### Dependence of the mean nearest-neighbour distance of Sr2HfTiO6 (Pmm2) on the biaxial strain in the (001) plane and choice of a working point

The aim of this experiment is to find the biaxial strain in the (001) plane at which Sr2HfTiO6 (Pmm2) has a mean nearest-neighbour distance of 2.125 Å, with a tolerance of 0.003 Å. The runs use MACE-MPA-0 in MACE 0.3.16. The possible settings for a run are limited to -3, -1.5, 0, +1.5 and +3 %, so the answer has to be found among these values.

The first run, at 0 %, gives 2.101 Å. The value so far is too low. Since stretching a crystal usually moves its atoms apart, the next run moves to +3 %, which gives 2.123 Å. The deviation from the target is now within the tolerance. The search therefore ends after two runs.